The aim here is to find the share of N replaced by C that gives NbMoN2 (Pmm2) a lattice parameter b of 2.9099 Å, within 0.0020 Å. I ran the calculations with SevenNet-l3i5 in SevenNet 0.13.0. Runs can be done at 0, 6.25, 12.5 and 25 % and at no other setting.

The search began at 6.25 %, with a result of 2.9188 Å. The value is too high, and one run alone does not show the direction. A second run at 25 % gave 2.9540 Å.

The last two runs put the target at about 1.5 % on a straight line. At 0 %, the nearest available setting, I got 2.9103 Å. Since this lies within the tolerance, no further runs were needed. The search took three runs in total.